### Controlling the minimum direct gap of WMo3Se4S4 (P3m1) through the strain along [11-20] under uniaxial stress

To determine the strain along [11-20] under uniaxial stress at which WMo3Se4S4 (P3m1) attains a minimum direct gap of 0.89 eV, within 0.01 eV, a series of PBE+D3(BJ) calculations was carried out in VASP. Only the settings -3, -1.5, 0, +1.5 and +3 % can be examined, as the runs are restricted to these values.

A first run at 0 % produces 1.03 eV. The value is too high, but the direction of the required change is not yet known. A calculation at +1.5 % gives 0.96 eV.

A linear estimate based on the two most recent runs places the target near +3.0 %, so the next calculation is made at +3 %, the closest available setting. It yields 0.89 eV. That result falls within the tolerance, which brought the search to an end.

The runs described above are listed in the following table in the order in which they were carried out.

```
strain (%)	minimum direct gap (eV)
0	1.03
1.5	0.96
3	0.89
```